### Matching a target maximum atomic spin moment within crystals of space group Pmmm that contain carbon

The question is which of 13 crystals of space group Pmmm that contain carbon reaches a maximum atomic spin moment of 2.422 μB, within 0.060 μB. Each candidate is calculated in turn, with PBEsol in VASP. The candidates and their volume per atom, as known from earlier calculations, are as follows.

```json
[
  {"candidate": "Fe4Co4CO", "volume per atom (Å³)": 10.25},
  {"candidate": "Cd4Fe4CO", "volume per atom (Å³)": 15.36},
  {"candidate": "Ta2NbCr3C6", "volume per atom (Å³)": 9.99},
  {"candidate": "NbCr5C6", "volume per atom (Å³)": 8.77},
  {"candidate": "ErZrC4", "volume per atom (Å³)": 10.21},
  {"candidate": "Mn4Fe4CO", "volume per atom (Å³)": 10.74},
  {"candidate": "ErScC4", "volume per atom (Å³)": 9.68},
  {"candidate": "Zn4Fe4CO", "volume per atom (Å³)": 12.11},
  {"candidate": "TiCrCN", "volume per atom (Å³)": 9.10},
  {"candidate": "ErHfC4", "volume per atom (Å³)": 10.04},
  {"candidate": "SrMnCO2", "volume per atom (Å³)": 11.31},
  {"candidate": "TaNbCr4C6", "volume per atom (Å³)": 9.33},
  {"candidate": "ErTiC4", "volume per atom (Å³)": 9.24}
]
```

Guide for the search: in earlier results for crystals of space group Pmmm that contain carbon, the maximum atomic spin moment is mostly larger where the volume per atom is larger. Start with Fe4Co4CO. The run gives 2.998 μB. This is too high. The next choice is NbCr5C6, whose volume per atom is smaller, at 8.77 Å³. It gives 1.166 μB. A linear estimate places the target near a volume per atom of 9.78 Å³. The next candidate is ErScC4 (9.68 Å³), the closest of those remaining, with a result of 2.383 μB. This crystal meets the target. The search is complete.